Tuning the band gap of Sn5SeS9 (single layer) by biaxial strain in its plane

The biaxial strain in its plane that brings the band gap of Sn5SeS9 (single layer) to 1.12 eV ± 0.01 eV is sought, using PBEsol in VASP. Runs are possible only at 0, +1, +2 and +3 %.

A first calculation at +2 % yields 1.20 eV.

The value is above target. To find the direction, the next run is at 0 %: 1.12 eV.

The result lies within the tolerance, and no further runs are needed.